Goal: a density of 5.12 g/cm³ for CdAg2I4 (I-42m), within 0.01 g/cm³, by choosing the share of Ag replaced by Cu. Method: PET-OMat-S, run in UPET 0.3.1. Only the settings 0, 25, 50, 75 and 100 % are open to us.

At 50 %, the first run yields 5.05 g/cm³. The value lies below the target. One point does not fix the direction. So we try 25 % next, which gives 4.98 g/cm³. The last two runs define a straight line. That line hits the target at roughly 75 %. The run at 75 %, the nearest setting, gives 5.12 g/cm³. The target was 5.12 g/cm³. This result lies within the tolerance, so we stop after three runs.